The question here is which of 13 films with (110) faces has an electron affinity of 1.2 eV to within 0.2 eV. We calculate the electron affinity candidate by candidate with PBEsol, using GPAW. Before the calculations reported here, each structure was relaxed with r2SCAN. We start from the band gap values of the candidates, which earlier calculations have already provided.

| candidate | crystal structure | film | band gap (eV) |
|---|---|---|---|
| LiCl(110) | rock salt | 14.3 Å | 5.215 |
| HfSnO4(110) | I4_1md | 4.8 Å | 2.314 |
| TiRuTe(110) | half-Heusler | 10.7 Å | 0.285 |
| InSb(110) | zinc blende | 4.7 Å | 1.123 |
| NaI(110) | rock salt | 11.3 Å | 3.086 |
| Cd2Sn3O8(110) | C2/m | 10.9 Å | 1.064 |
| NaLuSeS(110) | I4_1md | 11.9 Å | 2.080 |
| Rb2SiF6(110) | Fm-3m | 12.2 Å | 6.660 |
| AlN(110) | zinc blende | 7.8 Å | 2.347 |
| Na2Se(110) | antifluorite | 9.7 Å | 2.051 |
| ZnSnSb2(110) | I-42d | 4.4 Å | 0.564 |
| BiAsSe(110) | Pnma | 8.7 Å | 0.896 |
| MgTe(110) | rock salt | 16.7 Å | 0.354 |

For films with (110) faces, earlier results indicate that the electron affinity is mostly smaller where the band gap is larger. We rely on this when choosing candidates.

The first candidate is TiRuTe(110), with an electron affinity of 3.8 eV. Being above the target, this calls for a candidate with a larger band gap. NaI(110), at 3.086 eV, gives 2.5 eV. A straight line through the last two results puts the target at a band gap of about 5.887 eV. Of the candidates left, LiCl(110) comes nearest, with 5.215 eV, and it gives 1.2 eV. This meets the target of 1.2 eV within the tolerance, so the search ends with this crystal.